I searched for the share of S replaced by Se that gives LiGaS2 (I-42d) a lattice parameter c of 10.2744 Å, accepting a deviation of 0.0300 Å. All runs used WC with GPAW 26.7.0. Please keep in mind that only 0, 25, 50, 75 and 100 % can be computed. Intermediate settings are not accessible.

At 75 %, the calculation gives 10.6520 Å. Because the result is too high and the trend is not yet known, I ran a second calculation at 25 %. The result was 10.3877 Å. Linearly, the target would be reached at about 4 %. The nearest setting available is 0 %, and it yields 10.2690 Å. This agrees with 10.2744 Å within the tolerance, so no further runs are needed.